The task is to find the pressure at which Al2GaAs3 (Imm2) has a volume per atom of 21.739 Å³, within 0.070 Å³. For this, calculations are made with PBEsol in SIESTA. Runs are restricted to a fixed set of settings, namely 0, 1.5, 3, 4.5 and 6 GPa.

To begin with, a calculation is made at 0 GPa. It gives 23.254 Å³. A value that is too high has been obtained. As pressure lowers the volume per atom, the next run is made at 1.5 GPa. This run yields 22.783 Å³. A linear estimate from the last two runs puts the target at about 4.8 GPa. Since the nearest setting that can be used is 4.5 GPa, the next run is made there. It gives 21.965 Å³. By a linear estimate through the last two points, about 5.3 GPa would be needed. The run is therefore made at 6 GPa, the nearest available setting, and gives 21.608 Å³. No available setting gives a result within the tolerance. The target, 21.739 Å³, falls between the results of 4.5 GPa and 6 GPa, which are adjacent settings. Of these, 6 GPa comes closest, with 21.608 Å³. If a straight line is drawn between the two results, it meets the target at roughly 5.4 GPa.